At which biaxial strain in the (001) plane does the volume per atom of Ba2TiNbO6 (P4/mmm) come to 13.95 Å³? The tolerance is 0.04 Å³. Runs are done with PET-OMat-S in UPET 0.3.1. Calculations can be done for -2, -1, 0, +1 and +2 % and for no other settings.

Run 1, at 0 %: 13.76 Å³. The result is too low. From physics, stretching a crystal usually gives it more volume. That points to +2 % as the next setting. +2 % gives 14.14 Å³.

Drawing a straight line through the two latest runs points to about +1.0 %. So the next run is at +1 %, which gives 13.94 Å³. This is within the tolerance. The search ends here.